# ZnCdSeS (P3m1): matching a target mean nearest-neighbour distance by varying the biaxial strain in the (11-20) plane

The question was at which biaxial strain in the (11-20) plane the mean nearest-neighbour distance of ZnCdSeS (P3m1) reached 2.4165 Å, within 0.0020 Å. We answered it with LDA calculations in VASP. We could run the calculations at -1.5, 0, +1.5 and +3 % and at no other settings.

The search began at 0 %, which gave 2.4031 Å.

Stretching a crystal usually moves its atoms apart. The value so far was too low, so this fixed the side to search. We ran +1.5 % and obtained 2.4162 Å.

With 2.4162 Å at +1.5 %, the target was met. In total we made two runs.